## The minimum direct gap across crystals of three elements: looking for a given value

The goal is to find which of 10 crystals of three elements has a minimum direct gap of 3.21 eV, within 0.09 eV. The minimum direct gap is calculated with PBE+U in Quantum ESPRESSO, one candidate at a time. The crystal structures had been relaxed with LDA before these calculations. The mean atomic mass is already known for every candidate. It is listed in the table below.

| candidate | structure | mean atomic mass (u) |
|---|---|---|
| MgZrO3 | P4mm | 33 |
| MgZnO2 | P4/mmm | 30 |
| LiAlO2 | R-3m | 16 |
| MgTiO3 | P4mm | 24 |
| MgHfO3 | P4mm | 50 |
| AlAgO2 | R-3m | 42 |
| AlCuO2 | R-3m | 31 |
| MgSnO3 | P4mm | 38 |
| Cu2HgO4 | I4_1/amd | 56 |
| AlAuO2 | R-3m | 64 |

The choice of candidate follows earlier results. For crystals of three elements, the minimum direct gap mostly falls as the mean atomic mass rises.

1. The search begins with AlAuO2. Its minimum direct gap is 1.87 eV.
2. The last result is below the target. So I looked for a lower mean atomic mass. AlAgO2 has a mean atomic mass of 42 u and gives 2.88 eV.
3. I drew a straight line through the last two results. It meets the target at a mean atomic mass of roughly 35 u. MgZrO3 is nearest to this, with 33 u, and gives 2.49 eV.
4. With MgZrO3, the search moved in the wrong direction. This goes against the rule of thumb. Other things besides the mean atomic mass must matter. The next step follows. Since the value is too low, the search moves to a lower mean atomic mass. The next candidate is MgTiO3, with 24 u. It gives 3.82 eV.
5. The last two results define a straight line. On this line, the target lies at a mean atomic mass of about 28 u. The next candidate is MgZnO2, with 30 u. It gives 3.27 eV.

The result lies within the tolerance. This crystal is the answer, found after five runs.